# TiSnS4 (Imma): adjusting pressure to obtain a required volume per atom

The aim is to find the pressure at which TiSnS4 (Imma) attains a volume per atom of 20.887 Å³ (tolerance 0.090 Å³). Calculations with PBEsol in GPAW are used to answer this. Only the settings 0, 1, 2, 3 and 4 GPa are accessible to the calculations.

At 2 GPa, the initial calculation yields 20.262 Å³. At this stage the result is too low. It is known that pressure lowers the volume per atom. The search therefore moves to 1 GPa, where the value is 20.679 Å³. Because the previous step fell short, the search proceeds further, to 0 GPa. The value obtained is 21.149 Å³. The search ends without a suitable setting. Settings 0 GPa and 1 GPa are adjacent and bracket the target of 20.887 Å³, but both results fall outside the tolerance. Of the two, 1 GPa comes closest, at 20.679 Å³. A straight line between them would meet the target near 0.6 GPa.